Which of the crystals that contain tellurium meets a set band gap

The goal is a band gap of 2.2 eV, within 0.1 eV, among 12 crystals that contain tellurium. Each candidate is calculated in turn, using PBEsol+D3(BJ) in SIESTA 5.4.2. Below, each candidate is listed with its formation energy from earlier calculations.

```
candidate   structure  formation energy (eV/atom)
Ga2TeSe         P-3m1                       −0.37
Ga4TeSeS2        P3m1                       −0.54
Mg2HgTe2Se      I-4m2                       −0.63
Zn3Hg3Te5S       P3m1                       −0.13
BiSbTe2Se        C2/m                       −0.26
Na5Li3Te4       P-43m                       −0.93
Ga2TeSe         P-6m2                       −0.37
Cd3TeS2          P3m1                       −0.50
Zn3TeS2          P3m1                       −0.55
Mg3Zn3Te5S       P3m1                       −0.55
Cd2TeSe        Pmn2_1                       −0.34
MgCd5Te6           Pm                       −0.31
```

Guiding the search is a trend seen earlier in crystals that contain tellurium, whose members with a higher formation energy mostly show a smaller band gap.

A first run on Ga2TeSe (P-6m2) yields 0.2 eV.

Too low. Moving to a lower formation energy, we try Na5Li3Te4 (−0.93 eV/atom) and get 2.6 eV.

Above target, so we choose a higher formation energy. Mg2HgTe2Se (−0.63 eV/atom) gives 1.0 eV.

The search ends without a match. Going by the results so far and the rule that guided the search, the wanted crystal should have a formation energy between −0.93 eV/atom and −0.63 eV/atom, but none of the untried candidates falls in that range. The closest result came from Na5Li3Te4, at 2.6 eV.